## Tuning the minimum direct gap of BaSe (rock salt) by thickness of a film with (001) faces

At which thickness of a film with (001) faces does the minimum direct gap of BaSe (rock salt) reach 1.713 eV, within 0.010 eV? Calculations with PBEsol in VASP answer this. Values are available at 6.6, 9.8, 13.1 and 16.4 Å. Other settings have no entries.

The first run, at 13.1 Å, gives 1.750 eV.

This is too high. One run does not show which way to go, so a second run is made at 16.4 Å. It gives 1.719 eV. This is close enough to 1.713 eV. The search is complete.